The question is what pressure brings the volume per atom of Zn3Cd2Te4Se (R3m) to 28.730 Å³, give or take 0.050 Å³. It is settled by Stillinger-Weber calculations in LAMMPS. No setting other than 0, 0.5, 1, 1.5 and 2 GPa can be run.

The first run, at 0 GPa, gives 29.293 Å³. So far the result is too high. It is known that pressure lowers the volume per atom. The search therefore moves to 0.5 GPa, which gives 29.005 Å³.

A straight line through the two latest points meets the target at roughly 0.98 GPa. Next is 1 GPa, the nearest available, giving 28.723 Å³. This is close enough, and the search ends.